This section searches 10 crystals of space group Cm for one with a formation energy of -1.01 eV/atom within 0.10 eV/atom. Each candidate's formation energy is calculated in turn with r2SCAN, using VASP.

The mean nearest-neighbour distance of each candidate is known from earlier calculations and is listed below.

| candidate | mean nearest-neighbour distance (Å) |
|---|---|
| AlGa4Sb4As | 2.58 |
| HfMoO5 | 1.87 |
| Al2Ga3Sb4As | 2.58 |
| Sn4TeSe2S5 | 2.63 |
| Al3GaO6 | 1.81 |
| MgZnCd2S4 | 2.42 |
| Hf2TiVO8 | 1.89 |
| Li2SnTe3 | 2.70 |
| Zn3CdO4 | 2.00 |
| AlGaIn4Sb6 | 2.76 |

The choice is guided by earlier results for crystals of space group Cm, in which a larger mean nearest-neighbour distance usually accompanies a higher formation energy.

The first candidate is Zn3CdO4, whose formation energy comes out at -1.51 eV/atom.

This is too low, so a crystal with a larger mean nearest-neighbour distance comes next: MgZnCd2S4, whose mean nearest-neighbour distance is 2.42 Å. It gives -1.04 eV/atom.

This meets the target of -1.01 eV/atom to within tolerance, and the search among the crystals ends.